The aim is to find, among 12 crystals of two elements, one with a minimum direct gap of 3.19 eV ± 0.20 eV. Candidates are calculated one by one with vdW-DF-C09 in SIESTA. Structures were taken from an earlier relaxation with PBE.

For each candidate, the mean atomic mass is known in advance. The values are:

| candidate | mean atomic mass (u) |
|---|---|
| SiC (P6_3mc) | 20 |
| Ga2O3 (R-3c) | 37 |
| Al2S3 (P6_1) | 30 |
| Cu2O (Pn-3m) | 48 |
| HfO2 (rutile) | 70 |
| SiO2 (I4_1/amd) | 20 |
| Sc2O3 (R-3c) | 28 |
| BP (zinc blende) | 21 |
| In2O3 (R-3c) | 56 |
| Nb3N5 (Cmcm) | 44 |
| SiO2 (P6_222) | 20 |
| AlAs (zinc blende) | 51 |

Earlier data on crystals of two elements show a trend. A higher mean atomic mass mostly comes with a smaller minimum direct gap. The first candidate is SiO2 (I4_1/amd). Its minimum direct gap comes out at 6.31 eV. To bring the value down, a crystal with a higher mean atomic mass is chosen. This is AlAs (51 u), which gives 1.91 eV. Linear estimate: a mean atomic mass of about 42 u. Nearest candidate left: Nb3N5, with 44 u. Result: 0.95 eV. Contrary to the rule of thumb, the result for Nb3N5 moved away from the target. The mean atomic mass is not the only factor here. We go on. To bring the value up, a crystal with a lower mean atomic mass is chosen. This is Sc2O3 (28 u), which gives 4.20 eV. A straight line through the last two results puts the target at a mean atomic mass of about 33 u. Of those left, Al2S3 is nearest, with 30 u. It gives 3.16 eV. This crystal matches the target. No further candidates are needed.